Candidate by candidate, GFN1-xTB calculations in tblite test 13 crystals of space group Cm for a maximum zone-centre phonon frequency without LO shift within 20.0 cm⁻¹ of 365.0 cm⁻¹. Below, each candidate appears with its known mean atomic mass.

<table>
<tr><th>candidate</th><th>mean atomic mass (u)</th></tr>
<tr><td>Al4AsP3</td><td>34.47</td></tr>
<tr><td>Al2In4SbP5</td><td>65.82</td></tr>
<tr><td>Al2GaAsP2</td><td>43.43</td></tr>
<tr><td>Si5Ge4SnC2</td><td>47.81</td></tr>
<tr><td>Al5InAs5P</td><td>54.61</td></tr>
<tr><td>Ga4SbAs2P3</td><td>64.34</td></tr>
<tr><td>Si3Ge4Sn3</td><td>73.09</td></tr>
<tr><td>AlGa2In3P6</td><td>58.06</td></tr>
<tr><td>SiGe8Sn</td><td>72.78</td></tr>
<tr><td>Al2Ga3InP6</td><td>46.98</td></tr>
<tr><td>Ga4SbAs5</td><td>77.53</td></tr>
<tr><td>Al8SbP7</td><td>34.65</td></tr>
<tr><td>Si3Ge2SnC2</td><td>46.53</td></tr>
</table>

Earlier data on crystals of space group Cm suggest that the mean atomic mass and the maximum zone-centre phonon frequency without LO shift move apart: a higher mean atomic mass mostly comes with a lower maximum zone-centre phonon frequency without LO shift. The choice of candidates follows this.

1. We begin with Al2Ga3InP6, which gives 396.3 cm⁻¹.
2. Too high. We turn to Si5Ge4SnC2, whose mean atomic mass is higher at 47.81 u, and obtain 695.5 cm⁻¹.
3. The result for Si5Ge4SnC2 moves away from the target, against the rule of thumb, so the mean atomic mass is not all that counts. The search continues. To bring the value down, we try Si3Ge4Sn3, with a mean atomic mass of 73.09 u, which is higher. It returns 360.8 cm⁻¹.

This is the crystal the search is after, found after three runs.